The search concerns 15 crystals that contain aluminium. The aim is to find one with a bulk modulus of 85.91 GPa ± 6.00 GPa, calculating the candidates one at a time with SevenNet-0+D3(BJ) in SevenNet. For each candidate, the formation energy is already available from previous calculations.

<table>
<tr><th>candidate</th><th>structure</th><th>formation energy (eV/atom)</th></tr>
<tr><td>ScAlO3</td><td>C2/m</td><td>−3.37</td></tr>
<tr><td>ScAl2BiO6</td><td>P2_1/c</td><td>−2.62</td></tr>
<tr><td>YSc4AlN6</td><td>Cm</td><td>−1.88</td></tr>
<tr><td>AlGaCu2O4</td><td>C2/m</td><td>−1.75</td></tr>
<tr><td>Al5As4P</td><td>R3m</td><td>−0.46</td></tr>
<tr><td>ZnAlGaSiAs4</td><td>I-4</td><td>−0.26</td></tr>
<tr><td>ZnAlAsSe</td><td>R3m</td><td>−0.55</td></tr>
<tr><td>AlGa2InO6</td><td>R3</td><td>−2.14</td></tr>
<tr><td>AlInCu2O4</td><td>P2/m</td><td>−1.59</td></tr>
<tr><td>ScAlGa2O6</td><td>R3</td><td>−2.65</td></tr>
<tr><td>Al3SbAs2</td><td>P3m1</td><td>−0.30</td></tr>
<tr><td>Al2Ga2Sb3As</td><td>Cm</td><td>−0.15</td></tr>
<tr><td>LuAlSi2O7</td><td>C2/m</td><td>−3.16</td></tr>
<tr><td>AlInO3</td><td>R3</td><td>−2.31</td></tr>
<tr><td>MgAlInO4</td><td>Imma</td><td>−2.47</td></tr>
</table>

In earlier results for crystals that contain aluminium, the formation energy and the bulk modulus mostly move in opposite directions: a higher formation energy comes with a lower bulk modulus. The search uses this.

The calculation for Al2Ga2Sb3As, the first candidate, yields 52.53 GPa. This is too low, so a crystal with a lower formation energy is next: ZnAlAsSe, with −0.55 eV/atom. It gives 67.38 GPa. The result falls short of the target. The next candidate should have a lower formation energy, and AlInCu2O4, at −1.59 eV/atom, is chosen. It yields 148.41 GPa. No crystal was found. The formation energy sought lies between −1.59 eV/atom and −0.55 eV/atom, according to the results obtained and the rule that directed the search. There is no untried candidate within these bounds. Of the crystals computed in three runs, ZnAlAsSe came closest, with 67.38 GPa.